### Finding the biaxial strain in the (010) plane that gives Ti2NbGe6 (C222) a chosen volume per atom

At which biaxial strain in the (010) plane does the volume per atom of Ti2NbGe6 (C222) reach 15.366 Å³, within 0.040 Å³? Calculations with r2SCAN in GPAW answer this. Calculations are available only at the following settings: -3, -2, -1 and 0 %.

At 0 %, the first calculation gives 15.853 Å³. The value so far is too high. Since stretching a crystal usually gives it more volume, the next setting should lie on the side this indicates, so we try −1 %. It gives 15.609 Å³. If we draw a straight line through the last two results, it meets the target near −2.0 %. We run at −2 %, the closest setting available, and obtain 15.366 Å³. So the answer is −2 %, where the value is 15.366 Å³. The search needed three runs.

The table below lists all of these runs in the order in which they were made.

| strain (%) | volume per atom (Å³) |
|---|---|
| 0 | 15.853 |
| −1 | 15.609 |
| −2 | 15.366 |